**Screening crystals with the half-Heusler structure that contain phosphorus by Young's modulus**

We want a crystal among 8 crystals with the half-Heusler structure that contain phosphorus whose Young's modulus is 251.19 GPa to within 8.00 GPa. Each candidate is calculated separately with PET-OMat-S in UPET 0.3.1. The formation energy of every candidate is known from earlier calculations and listed below.

```
candidate  formation energy (eV/atom)
ZnCuP                          −0.081
TiCoP                          −1.016
TmNiP                          −0.979
MnPtP                          −0.281
VFeP                           −0.700
NaZnP                          −0.268
NbFeP                          −0.669
ZrCoP                          −0.999
```

Earlier results for crystals with the half-Heusler structure that contain phosphorus show that those with a higher formation energy mostly have a lower Young's modulus. This guides the choice.

1. The first calculation, for ZnCuP, gives a Young's modulus of 112.36 GPa.
2. Since the value falls short of the target, we pick NbFeP, with a lower formation energy of −0.669 eV/atom. Its result is 257.57 GPa.

With this result, the crystal fits the target of 251.19 GPa, and no further candidates are needed. The search took two runs.